**Which of the crystals of space group P3m1 has the mean nearest-neighbour distance I need**

Among 9 crystals of space group P3m1, I wanted one with a mean nearest-neighbour distance of 2.3446 Å, to within 0.0200 Å. The mean nearest-neighbour distance was calculated with MACE-MPA-0 in MACE 0.3.16 for one candidate at a time. This table gives the mean atomic mass of each candidate, known before the search.

\begin{tabular}{lr}
\hline
candidate & mean atomic mass (u) \\
\hline
Al3Ga2BAs6 & 57 \\
Si4Ge3Sn & 56 \\
Mg2Zn3CdS6 & 46 \\
ZrSi3O8 & 25 \\
In2BAs3 & 78 \\
MgZnTeSe & 74 \\
Si2SnC3 & 35 \\
La3LuO6 & 69 \\
LaYO3 & 55 \\
\hline
\end{tabular}

The choice follows a trend seen earlier among crystals of space group P3m1, where a higher mean atomic mass mostly goes with a larger mean nearest-neighbour distance.

I began with In2BAs3 and got 2.4012 Å.

To bring the value down I chose La3LuO6, with a lower mean atomic mass (69 u). It gives 2.3563 Å.

This crystal fits the target within the tolerance, and I stopped the search after two runs.